This search looks for the biaxial strain in the (0001) plane at which the mean nearest-neighbour distance of ZnPbI4 (P3m1) comes to 3.0579 Å, within 0.0020 Å. Each run uses PBE+D3(BJ) in GPAW. Only the values -2.4, -1.2, 0, +1.2 and +2.4 % can be sampled in the calculations.

A first run at 0 % yields 3.0478 Å. The value is too low at this point. We moved to +1.2 %, since stretching a crystal usually moves its atoms apart. The new value is 3.0584 Å. This value is close enough to the target. The search is complete after two runs. Interpolation between the runs gives about +1.14 % for a value of exactly 3.0579 Å.